### Tuning the strain normal to the plane of V2GaC (P6_3/mmc) by changing the biaxial strain in the (10-10) plane

Using MACE-MPA-0 in MACE, we will search for the biaxial strain in the (10-10) plane at which the strain normal to the plane of V2GaC (P6_3/mmc) comes to 0.88 %, allowing a deviation of 0.20 %. Keep in mind that runs can only be done at the following settings: -2.4, -1.2, +1.2 and +2.4 %.

Our first try is at +1.2 %, and it gives −0.89 %. So far the value is too low. Since a crystal that is stretched in a plane usually gets thinner across it, the next setting should lie on the side this points to, so we try −2.4 %. It gives 1.88 %. Next, we draw a straight line through the last two points. It meets the target near −1.1 %, so we run at −1.2 %, the closest setting, and get 0.92 %. We are now within the tolerance, which ends the search after three runs.